The question is which of 10 crystals of three elements has a band gap equal to 2.385 eV to within 0.100 eV. Candidates are calculated one after another with r2SCAN+D4, using VASP.

Known values of mean atomic mass for all candidates:

| candidate | mean atomic mass (u) |
|---|---|
| Al7GaN8 (Pmm2) | 23 |
| BiSeCl (Pnma) | 108 |
| NaMgP (P4/nmm) | 26 |
| Ga2InAs3 (P6_3mc) | 80 |
| AlB3N4 (P-6m2) | 14 |
| Al2SbAs (P3m1) | 63 |
| TlAgSe2 (I-4m2) | 118 |
| Ca2PI (R-3m) | 60 |
| ZnHgS2 (P-4m2) | 83 |
| Zn2NCl (P3m1) | 45 |

In earlier results for crystals of three elements, crystals with a higher mean atomic mass mostly had a smaller band gap, and this is used to direct the search.

Candidate 1: BiSeCl. Calculated band gap: 1.974 eV.

Below target. Selecting a lower mean atomic mass: ZnHgS2, mean atomic mass 83 u, result 0.939 eV.

Contrary to the guiding assumption, ZnHgS2 gives a value further from the target. Mean atomic mass alone does not account for the result. Further candidates are calculated. To raise the result, NaMgP is chosen, whose mean atomic mass is lower (26 u). Its value is 2.369 eV.

The value lies within the tolerance around the target of 2.385 eV, so this crystal is the one sought.